Among 8 crystals with the cubic perovskite structure, one is sought whose formation energy is −0.574 eV/atom within 0.040 eV/atom. Calculations with PET-OMat-S+D3(BJ) in UPET are run on one candidate after another.

Earlier calculations give the volume per atom for each candidate:

```
candidate	volume per atom (Å³)
CsHgBr3	35.2
CsPbBr3	41.6
BaLiH3	12.3
CaLiH3	8.9
CsPbCl3	36.4
LiSrH3	10.4
KSnI3	46.7
CsSnI3	47.7
```

In earlier results for crystals with the cubic perovskite structure, the formation energy was mostly lower where the volume per atom was larger. This helps decide which candidate to try.

We start with CsSnI3 and get −1.228 eV/atom.

Since the result is too low, we turn to BaLiH3, which has a smaller volume per atom (12.3 Å³). It gives −0.604 eV/atom.

This is the crystal we were looking for, so the search stops here.